### Selecting from crystals that contain selenium by band gap

Which of 10 crystals that contain selenium has a band gap of 1.10 eV, within 0.05 eV? The band gap is calculated with PBEsol+U in VASP, one candidate at a time. The structures were relaxed beforehand with r2SCAN.

For all candidates the mean atomic mass is known beforehand:

```
candidate           mean atomic mass (u)
ZnCdSe2 (Pmc2_1)                    83.9
ZnCu2GeSe4 (Aem2)                   72.6
Zn4TeSe2S (Cm)                      72.4
MgZnSeS (P3m1)                      50.2
Cd2SeS (R3m)                        84.0
InCuSeS (Cc)                        72.3
Hg6Te3Se2S (P3m1)                  148.0
Zn2CdSe2S (P3m1)                    72.2
NiWSe4 (P2/c)                       93.1
Sc4MnZnSe8 (F-43m)                  66.6
```

For crystals that contain selenium, earlier results link a higher mean atomic mass to lower values of band gap in most cases, which guides the choice of candidate.

The first result, for MgZnSeS, is 2.08 eV.

This is above the target. A candidate with a higher mean atomic mass should help, and Cd2SeS has one, at 84.0 u. Its result is 0.59 eV.

A linear estimate from the last two results points to a mean atomic mass of about 72.4 u. The nearest remaining candidate is Zn4TeSe2S, at 72.4 u, which gives 1.07 eV.

The search ends with Zn4TeSe2S, at 1.07 eV, after three runs.